The aim was to find which of 9 crystals of three elements had a band gap of 1.08 eV, within 0.20 eV. The band gap was calculated with r2SCAN in VASP for one candidate at a time. The atomic positions and cell shapes were taken from an earlier relaxation with PBEsol. The following table gives the mean atomic mass of each candidate, which was known before the search began.

```
candidate,structure,mean atomic mass (u)
Ga7P5N2,R3m,47.92
FeRu2Sn3,Imma,102.35
Y2MgS4,spinel,47.19
VNiSi,half-Heusler,45.91
NaSrAs,P-62m,61.84
LiScTe2,R3m,76.77
ZrSiO4,C2,30.55
Mg3ZnO4,R-3m,25.29
AgAuSn2,Pmma,135.56
```

For crystals of three elements, previous results indicated that the mean atomic mass and the band gap mostly moved in opposite directions, those with a higher mean atomic mass having a smaller band gap. This informed the selection.

The first candidate was NaSrAs, whose band gap came out as 1.54 eV. The value lay above the target, so the search moved to a higher mean atomic mass. For LiScTe2, with 76.77 u, the calculation gave 1.51 eV. Being too high, the result led to the choice of FeRu2Sn3, a crystal with a higher mean atomic mass of 102.35 u, which yielded 0.00 eV. After three runs, the search was closed without a result. The rule that guided it, applied to the values already obtained, called for a mean atomic mass between 76.77 u and 102.35 u. No candidate that remained untried fell within these bounds, and the nearest value found was 1.51 eV, for LiScTe2.